At what thickness of a film with (11-20) faces does the band gap of Li5NCl2 (R-3m) reach 1.41 eV, to within 0.03 eV? We answer this with calculations using r2SCAN+D3(BJ) in the unnamed plane-wave code. We are restricted to the settings 3.6, 5.4, 7.2 and 9 Å, since runs are possible at these and at no others.

At 7.2 Å the calculation gives 2.02 eV.

Too high so far. To learn which way the value moves, we add a run at 9 Å, which yields 2.04 eV.

This was a step in the wrong direction. A run at 5.4 Å, on the other side, returns 1.93 eV.

We moved in the right direction but fell short, and the next run is therefore at 3.6 Å. It yields 1.41 eV.

We are within the tolerance, so the search is complete.